### Finding the biaxial strain in the (001) plane at which AlGa2Sb3 (C2/m) has the wanted mean nearest-neighbour distance

For AlGa2Sb3 (C2/m), the task is to tune the biaxial strain in the (001) plane until the mean nearest-neighbour distance is 2.8889 Å, within 0.0060 Å. Each setting is calculated with PBEsol in VASP. The available settings are -2, -1, 0, +1 and +2 %, and any answer must come from this list.

At -2 %, the starting point, the result is 2.7788 Å. Our current value was too low. Physics helps here: stretching a crystal usually moves its atoms apart. That fixes the side of the next setting, 0 %, and the run there gave 2.8352 Å. The last two runs define a straight line that crosses the target at about +1.9 %. At +2 %, the closest setting we can use, the result is 2.8920 Å. This result is inside the tolerance, so the search is complete.